Target: a formation energy of -1.69 eV/atom, within 0.07 eV/atom. Candidates: 10 crystals that contain zirconium. Each is calculated in turn with PBEsol in the unnamed plane-wave code.

Known volume per atom, taken from earlier calculations, per candidate:

| candidate | volume per atom (Å³) |
|---|---|
| Ba2ZrTaO6 (Fm-3m) | 14.0 |
| Zr2TaCo2Si3 (Cmc2_1) | 14.6 |
| ZrHf5N8 (I-4) | 15.2 |
| MgZr2Ti (P4/mmm) | 20.9 |
| ZrGe2 (Cmcm) | 17.8 |
| Zr2RuN3 (P-3m1) | 10.9 |
| ZrTi2NbSi8 (Cm) | 14.7 |
| ZrTiGe2 (R-3m) | 18.3 |
| Zr4CoIr7 (C2/m) | 16.1 |
| ZrSi3Ge2C2 (P3m1) | 14.9 |

The choice follows a trend seen in earlier results for crystals that contain zirconium. There, a larger volume per atom mostly means a higher formation energy. First candidate: ZrSi3Ge2C2, with 0.10 eV/atom. That is too high. So the next candidate has a smaller volume per atom: Ba2ZrTaO6, with 14.0 Å³. It gives -3.19 eV/atom. Linear estimate: a volume per atom of about 14.4 Å³. Nearest remaining candidate: Zr2TaCo2Si3, with 14.6 Å³. Result: -0.87 eV/atom. The search ended without a match after three runs. The results so far and the search rule place the wanted volume per atom between 14.0 Å³ and 14.6 Å³. None of the untried candidates falls in that range. The closest result was that of Zr2TaCo2Si3, with -0.87 eV/atom.